Tuning the minimum direct gap of GaTe (single layer) through the biaxial strain in its plane

At what biaxial strain in its plane does the minimum direct gap of GaTe (single layer) reach 1.994 eV, within 0.030 eV? Calculations with LDA in FLEUR MaX-R8.1 answer the question. The atomic positions and cells come from an earlier relaxation with PBEsol. Runs were possible at a fixed set of values, namely -2.4, -1.2, 0, +1.2 and +2.4 %.

The first run, at 0 %, gives 1.883 eV. That is too low. A single run does not show which way to go, so a second run follows at −2.4 %. It gives 2.055 eV. By a linear estimate, the target lies near −1.5 %. The next run uses the closest setting, −1.2 %. It returns 1.973 eV. This result is close enough to the target of 1.994 eV. The search is over after three runs.